The bulk modulus of crystals that contain arsenic and the search for a target value

A bulk modulus of 45 GPa, within 3 GPa, is the target. The 15 candidates are crystals that contain arsenic, and each is calculated individually with PBEsol in VASP.

The mean nearest-neighbour distance of each candidate is known from earlier calculations. The following table lists these values.

| candidate | structure | mean nearest-neighbour distance (Å) |
|---|---|---|
| Al2BAs2P | P3m1 | 2.236 |
| GaIn2AsP2 | P3m1 | 2.491 |
| MgGeAs2 | I-42d | 2.482 |
| Al3SbAs2 | Imm2 | 2.492 |
| CuAsN2 | I-42d | 1.890 |
| Al2GaInSbAs3 | Pm | 2.523 |
| GaInCdSiAs4 | I-4 | 2.446 |
| KMnAs | P4/nmm | 2.758 |
| B4Sb2AsP | I-42m | 2.070 |
| CdAs2 | I4_122 | 2.533 |
| Na2Be2SbAs | P-6m2 | 2.591 |
| SnAs | rock salt | 2.858 |
| Al3SbAsP | Imm2 | 2.468 |
| GaB3SbAs3 | Pmm2 | 2.173 |
| Ga2In3As5 | Imm2 | 2.512 |

For crystals that contain arsenic, earlier results link mean nearest-neighbour distance and bulk modulus. Those with a larger mean nearest-neighbour distance mostly have a lower bulk modulus. This relation guides the choice. Al3SbAs2 is calculated first. The result is 65 GPa. The result is above the target. The next candidate, Na2Be2SbAs, has a larger mean nearest-neighbour distance of 2.591 Å and gives 41 GPa. A straight line through the last two points indicates a mean nearest-neighbour distance of about 2.575 Å, and CdAs2, whose mean nearest-neighbour distance of 2.533 Å is the nearest among the rest, returns 46 GPa. This crystal is therefore the one that was sought.